Transverse speed of sound as a selection criterion for crystals of space group P-6m2

The task is to find, among 9 crystals of space group P-6m2, one with a transverse speed of sound of 4.570 km/s ± 0.090 km/s. The candidates are calculated one after another with PBEsol in the unnamed plane-wave code. The table below gives the mean nearest-neighbour distance of every candidate, taken from earlier calculations.

```
candidate  mean nearest-neighbour distance (Å)
VWN2                                    2.1042
TiNi6Si4                                2.2771
Sc5GaN6                                 2.1084
HfNb5N6                                 2.1951
CuIr3                                   2.6465
TiRuWC                                  2.2423
Ti3MoN4                                 2.1240
ZrNb3N4                                 2.1962
InCu2Sn                                 2.5844
```

For crystals of space group P-6m2, earlier results suggest that a larger mean nearest-neighbour distance usually comes with a lower transverse speed of sound, so the choice follows that trend.

For TiNi6Si4, chosen first, the result is 3.479 km/s. The value is too low. Moving to a smaller mean nearest-neighbour distance, we calculate VWN2, whose mean nearest-neighbour distance is 2.1042 Å, and obtain 4.575 km/s. This matches the target of 4.570 km/s within the tolerance. The crystal sought has been found.